Using VASP at the PBEsol level, we searched for the strain along [111] under uniaxial stress giving KCl (rock salt) a uniaxial stress of −0.08 GPa, within 0.02 GPa. Calculations can only be run at the following settings: -1, -0.5, +0.5 and +1 %.

The run at +1 % comes out at 0.18 GPa. So far the result is too high, and more stretching needs more tensile stress. That points to +0.5 %, which gives 0.09 GPa. A straight line through the last two runs reaches the target at about −0.44 %. The nearest available setting is −0.5 %, which gives −0.08 GPa. Close enough to −0.08 GPa, so the search is complete.